Among 11 films with (11-20) faces that contain sulfur, one with a minimum direct gap of 1.006 eV, within 0.060 eV, is sought. The minimum direct gap is obtained with PBE in Quantum ESPRESSO, one candidate per run.

The following values of the mean nearest-neighbour distance come from earlier calculations on the candidates.

| candidate | crystal structure | film | mean nearest-neighbour distance (Å) |
|---|---|---|---|
| Ba2ScTaS6(11-20) | R-3 | 7.1 Å | 2.50 |
| CdS(11-20) | wurtzite | 6.3 Å | 2.51 |
| CdHgTeS(11-20) | – | 8 Å, Te at the surface | 2.58 |
| Sn5Se3S2(11-20) | R-3m | 4.2 Å | 2.72 |
| InCuSeS(11-20) | R3m | 4.0 Å | 2.36 |
| MgZn4S5(11-20) | R3m | 7.8 Å | 2.31 |
| Cd5Te2Se2S(11-20) | R3m | 6.7 Å | 2.64 |
| CdPbSeS(11-20) | P3m1 | 8.1 Å | 2.65 |
| Y4CdAs4S(11-20) | R3m | 4.5 Å | 2.73 |
| MgZn4Se4S(11-20) | R3m | 4.0 Å | 2.38 |
| CdZnS2(11-20) | R3m | 8.0 Å | 2.36 |

The candidates are films with (11-20) faces that contain sulfur. For such films with (11-20) faces that contain sulfur, earlier results link a larger mean nearest-neighbour distance with a smaller minimum direct gap in most cases. The choice relies on this link.

For the first candidate, CdPbSeS(11-20), the minimum direct gap comes out as 1.467 eV.

The result is too high, so the next candidate has a larger mean nearest-neighbour distance: Y4CdAs4S(11-20), at 2.73 Å. It gives 0.899 eV.

On a linear estimate, the target corresponds to a mean nearest-neighbour distance of about 2.71 Å. Among the candidates not yet tried, Sn5Se3S2(11-20) is closest with 2.72 Å. Its result is 1.320 eV.

No remaining candidate has a mean nearest-neighbour distance between 2.72 Å and 2.73 Å, which is where the results and the search rule place the wanted crystal. The search therefore ends without a match after three runs. Of the crystals computed, Y4CdAs4S(11-20) came closest, with 0.899 eV.